At what share of P replaced by As does the volume per atom of InP (zinc blende) reach 26.608 Å³, within 0.100 Å³? Calculations with PBEsol+D3 in SIESTA 5.4.2 were used to find out. Calculations are available only at the following settings: 0, 25, 50, 75 and 100 %.

A first calculation at 75 % yields 27.300 Å³.

The value is above the target. With only one point the direction is not yet known, so we tried 100 % next and got 28.049 Å³.

A straight line through the last two runs reaches the target at about 52 %. The nearest available setting is 50 %, which gives 26.623 Å³.

The search is finished: the result lies within the tolerance, reached in three runs.